**Control of the biaxial strain in the (100) plane to set the volume per atom of LaAgSb2 (P4/nmm)**

At which biaxial strain in the (100) plane does LaAgSb2 (P4/nmm) attain a volume per atom of 27.2 Å³ (tolerance 0.1 Å³)? This is addressed with r2SCAN calculations performed in VASP 6.6.1. Calculations are available only at the following settings: -2.4, -1.2, 0, +1.2 and +2.4 %.

Starting at -1.2 %, the calculation returns 26.4 Å³.

The current value is too low. Since stretching a crystal usually gives it more volume, the next run uses 0 % and gives 26.8 Å³.

The linear estimate is +1.2 %. The nearest setting, +1.2 %, is calculated next and gives 27.2 Å³.

With this result inside the tolerance, the search concludes after three runs.